This section searches 9 crystals that contain aluminium for a density of 8.23 g/cm³ ± 0.20 g/cm³. Calculations use PBEsol in VASP, one candidate at a time.

Mean atomic mass is already known for each candidate:

```
candidate	mean atomic mass (u)
Al3Ga3As2P4 (Cm)	47
Al4CoNi3 (Im-3m)	43
Al8Pt5Ru3 (Pm-3m)	93
VAlC2 (R3m)	25
AlGaNi2 (Heusler)	54
Al2GaInSe6 (P-6m2)	71
Nb2Al3Ir (P6_3/mmc)	76
KZr2AlO6 (P4/mmm)	34
Al2InAsN2 (Imm2)	45
```

For crystals that contain aluminium, earlier results indicate that the density is mostly higher where the mean atomic mass is higher. Candidates are selected accordingly.

Candidate 1: Al4CoNi3, result 6.12 g/cm³.

Since the value is below the target, Al2GaInSe6 is chosen for its higher mean atomic mass (71 u). Result: 4.92 g/cm³.

For Al2GaInSe6, the deviation from the target increased despite the trend in mean atomic mass. The rule of thumb does not hold in every case. Since the value is below the target, Al8Pt5Ru3 is chosen for its higher mean atomic mass (93 u). Result: 11.31 g/cm³.

A straight line through the last two results puts the target at a mean atomic mass of about 82 u. Of the candidates left, Nb2Al3Ir comes nearest, at 76 u, and it gives 8.32 g/cm³.

This crystal fits the search, which ends after four runs.